To find the biaxial strain in the (001) plane that brings the volume per atom of Al5B2P7 (Imm2) to 18.86 Å³, within a tolerance of 0.04 Å³, a sequence of GFN1-xTB calculations was run with tblite. Because runs can be performed only at -1.5, 0, +1.5 and +3 %, the discussion that follows is confined to these settings.

Starting at +3 %, one obtains 19.15 Å³. The result so far was too high, and since stretching a crystal usually gives it more volume, the next run used 0 %, which gave 18.59 Å³.

The last two results, joined by a straight line, point to a setting of about +1.4 %. The nearest one, +1.5 %, gives 18.88 Å³. As this result falls within the tolerance around the target of 18.86 Å³, the search stopped at this point.